Reaching a chosen strain normal to the plane in SiGe (C2/m) by adjusting biaxial strain in the (100) plane

Calculations with Tersoff in LAMMPS 22 Jul 2025 are used to determine the biaxial strain in the (100) plane at which the strain normal to the plane of SiGe (C2/m) comes to −0.84 %, within a tolerance of 0.08 %. A run is possible at each of -1.5, -0.75, +0.75 and +1.5 %, and these are the only settings we can use.

Starting at −1.5 %, we obtain 0.82 %. The result up to this point is too high. It is known that a crystal that is stretched in a plane usually gets thinner across it, so the setting has to be shifted accordingly, and with +0.75 % the calculation gives −0.39 %. A straight line through the last two runs reaches the target at about +1.59 %. The nearest available setting is +1.5 %, and there the result is −0.79 %. This lies within the tolerance of the target, so the search ends here.